I wanted to find out which of 11 crystals of space group I4mm had a maximum zone-centre phonon frequency without LO shift of 345.7 cm⁻¹, within 20.0 cm⁻¹. The candidates were calculated one at a time with MACE-MPA-0 in MACE 0.3.16. The following table gives the mean nearest-neighbour distance of the candidates, which had been calculated earlier.

| candidate | mean nearest-neighbour distance (Å) |
|---|---|
| GdAl3Ni | 2.487 |
| KFe2BiAs | 2.624 |
| SrCdOsO4 | 2.098 |
| TaSbO5 | 1.913 |
| BaSrRhO4 | 2.193 |
| Ba3HfSnO7 | 2.263 |
| HfTaNbC3 | 2.237 |
| CaGdCuO4 | 2.053 |
| ZrPtGe3S7 | 2.403 |
| SrPd2BiP | 2.691 |
| Ba3VRhO7 | 2.178 |

Since earlier results for crystals of space group I4mm mostly paired a larger mean nearest-neighbour distance with a lower maximum zone-centre phonon frequency without LO shift, this was used to decide which candidate to try.

1. The first candidate was ZrPtGe3S7, with a calculated maximum zone-centre phonon frequency without LO shift of 427.9 cm⁻¹.
2. Since the result was above the target, I moved to a larger mean nearest-neighbour distance and took GdAl3Ni (2.487 Å). This gave 348.3 cm⁻¹.

This was the crystal that was being looked for, so the search ended.